## Data for crystals of space group P-31m: locating a given elastic constant C33

This section records a search among 8 crystals of space group P-31m for one with an elastic constant C33 of 97 GPa, with a tolerance of 1 GPa. Candidates are calculated one after another with PBEsol using Quantum ESPRESSO.

Values of the formation energy for all candidates, obtained in earlier calculations, are collected in the table below.

| candidate | formation energy (eV/atom) |
|---|---|
| SrSb2O6 | -1.9463 |
| GeSb2O6 | -1.3048 |
| CaSb2O6 | -1.9348 |
| SnSb2O6 | -1.3935 |
| PbSb2O6 | -1.4437 |
| Nb2PbO6 | -2.4432 |
| BaSb2O6 | -1.9360 |
| Nb6C5N | -0.6859 |

The choice is guided by earlier results for crystals of space group P-31m: within that group, those with a higher formation energy mostly show a higher elastic constant C33.

1. The search starts with GeSb2O6, which gives 111 GPa.
2. This is too high, so the next candidate has a lower formation energy: SnSb2O6, with -1.3935 eV/atom. It gives 98 GPa.

This crystal matches the target within the tolerance and is the one sought.